We look for a crystal with an electron affinity of 2.92 eV, within 0.10 eV, among 10 films with (001) faces that contain selenium. Each candidate is calculated separately with r2SCAN, using the unnamed plane-wave code.

Previous calculations supply the band gap of all candidates, as shown in the table below.

```
candidate          crystal structure                     film  band gap (eV)
PbSeO3(001)                   P2_1/m                   19.2 Å          3.737
ZrSeO(001)                     P2_13                   11.6 Å          1.844
PbSe(001)                  rock salt                    6.2 Å          1.688
HfSe2(001)                    P2_1/c                    9.9 Å          1.302
TaInSe2S2(001)                P2_1/c                    9.5 Å          0.431
Pb2TeSe(001)                    C2/m                   21.8 Å          0.777
Ag2SeO4(001)                    Fddd                    9.4 Å          1.254
La5Bi5Se2O18(001)                  –  10 Å, Se at the surface          0.544
Sr5TeSe4(001)                   I4/m                    6.3 Å          2.867
FeAsSe(001)                   P2_1/c                   10.8 Å          0.156
```

Earlier results for films with (001) faces that contain selenium show that those with a larger band gap mostly have a smaller electron affinity. This trend guides the choice of the next candidate. For La5Bi5Se2O18(001), the first candidate, the result is 5.40 eV. As the result exceeds the target, we turn to a crystal with a larger band gap, namely Sr5TeSe4(001) (2.867 eV), which yields 1.95 eV. Joining the last two results with a straight line points to a band gap of about 2.214 eV. Among those still untried, ZrSeO(001) (1.844 eV) is nearest, and its result is 2.89 eV. That value is close enough to the target of 2.92 eV, so this crystal is the one sought.